There are 8 elemental crystals to choose from. The aim is a transverse speed of sound of 3.4 km/s, within 0.1 km/s. Candidates are calculated one after the other with PBE in SIESTA.

The volume per atom of each candidate is known from earlier calculations. The values are listed below.

```
candidate	structure	volume per atom (Å³)
Li	hcp	20.08
Sn	diamond	37.21
Cd	fcc	22.55
Au	hcp	18.29
Al	P6_3/mmc	16.47
Cr	bcc	11.58
Ba	bcc	56.67
Be	fcc	7.79
```

For elemental crystals, earlier results indicate that the volume per atom and the transverse speed of sound tend to move in opposite directions. This informs which candidate to try. The starting candidate is Au. The value obtained is 1.3 km/s. The value is too low. A smaller volume per atom is called for, so Be comes next (7.79 Å³). The result is 8.0 km/s. The last two results define a straight line. It reaches the target at a volume per atom of about 15.00 Å³. Among those left, Al is closest, at 16.47 Å³, and gives 3.4 km/s. With this result the target is met. The search ends here.